Among 14 crystals that contain cadmium, we seek one whose volume per atom is 27.6 Å³, within 0.6 Å³. Calculations with r2SCAN in the unnamed code check the candidates one at a time. Here are the candidates with their mean atomic mass, which is already known.

```
candidate           mean atomic mass (u)
CdSi2 (CdI2 type)                   56.2
MgCd5S6 (Cm)                        64.9
GaIn3Cd2O8 (R-3m)                   54.8
Mg2Zn3CdO6 (R3)                     37.8
Cd2Sn2AsP3 (Fmm2)                   78.8
ZnCd2C3N6 (C2/m)                    34.2
Cd2PbSe2S (P-3m1)                  103.7
CdPb3Se4 (Pm-3m)                   131.2
HgCdTe2 (Cm)                       142.1
CdSnO3 (R-3)                        55.8
MgCdS2 (Cm)                         50.2
Cd3Ni2Ag2Sn3 (Pm)                  102.6
LiCd3 (Cu3Au type)                  86.0
CdAg2SnSe4 (I-42m)                  95.3
```

Earlier results give a useful hint, at least for crystals that contain cadmium. The mean atomic masses and volumes per atom mostly move together. So a candidate with a higher mean atomic mass likely has a larger volume per atom.

First up is ZnCd2C3N6, with a volume per atom of 12.3 Å³. That falls short. Next is Cd2PbSe2S, whose mean atomic mass is higher at 103.7 u. The calculation yields 24.0 Å³. A linear estimate puts the ideal mean atomic mass at about 125.1 u. Among those left, CdPb3Se4 is nearest with 131.2 u. It gives 27.9 Å³. That is close enough to 27.6 Å³. The search among the crystals ends here.